At which pressure does the band gap of NaMgHBr2 (Pmmm) come to 4.855 eV, within 0.009 eV? The question is addressed by calculations with HSE06@PBE, carried out in GPAW 26.7.0. For the relaxation of the structures, which was done first, PBEsol was used. Because the runs were restricted to 0, 0.5, 1, 1.5 and 2 GPa, intermediate settings are not considered here.

A first calculation is made at 0 GPa and gives 4.765 eV. Because the opening run at the extreme end of the range already produced a value below the target, the search could move in one direction only. At 0.5 GPa the result was 4.795 eV. The last two runs, joined by a straight line, point to roughly 1.50 GPa. Since 1.5 GPa is the nearest setting available, it is calculated next and gives 4.896 eV. From a straight line through the latest two points, the target is expected at about 1.09 GPa. The next run therefore uses 1 GPa, the closest available setting, and yields 4.854 eV. The result is close enough to the target value of 4.855 eV, so the search ends after four runs.